We seek the share of Ga replaced by Al at which Ga2HgSe2 (R-3m) has a lattice parameter c of 11.209 Å (tolerance 0.010 Å). The lattice parameter c is calculated with PBEsol, using the unnamed code. Restrict the search to 0, 25, 50, 75 and 100 %, since these are the only settings at which runs can be carried out.

Starting at 50 %, the calculation gives 11.232 Å. Since the result exceeds the target and one run gives no direction, we next try 100 % and obtain 11.395 Å. Reversing direction, at 0 % the result is 11.083 Å. The target lies between the results at 0 % and 50 %, so we try 25 %, in between. It gives 11.206 Å. This is within the tolerance of the target, so the search ends here.